A sequence of runs with PET-OMAD-S in UPET is carried out to identify the pressure at which the elastic constant C12 of NiSi2 (fluorite) equals 164.63 GPa within 3.00 GPa. The settings considered here are restricted to 0, 4, 8, 12 and 16 GPa.

A first calculation at 0 GPa gives 125.36 GPa. The first calculation used the setting at one end of the range and gave a value below the target. The search was accordingly restricted to the remaining side, where 8 GPa yielded 153.16 GPa. From a straight line through the two most recent results, the target is expected at about 11.3 GPa. The run is made at 12 GPa, the nearest available setting, and gives 163.47 GPa. This lies within the tolerance, and the search was concluded after three runs.